Using HSE06 in the unnamed code, I searched 9 crystals of space group Cm for a shear modulus of 17.74 GPa, within 2.00 GPa, one calculation at a time. Earlier calculations already give the formation energy of each candidate, and I have collected them in the table below.

```
candidate	formation energy (eV/atom)
GaCdCuS3	-0.7144
BaSr3CaO5	-2.7223
Mg2Cd2TeS3	-1.0545
Al2B4Sb2As3P	-0.0111
Mg2Cd2Te3S	-0.8973
AlB2SbAsP	-0.0130
Zn3Be3TeSe5	-0.7671
Zr4Si3Ge5	-0.6673
ZnGaCuS3	-0.7942
```

Earlier results offer a useful hint for crystals of space group Cm. Those with a higher formation energy mostly also have a higher shear modulus, so I chose with that in mind.

First up is ZnGaCuS3, with a shear modulus of 35.35 GPa. The value is too high, so the next candidate has a lower formation energy: Mg2Cd2TeS3, at -1.0545 eV/atom, giving 18.07 GPa. This is the crystal I was looking for, and the search ends after two runs.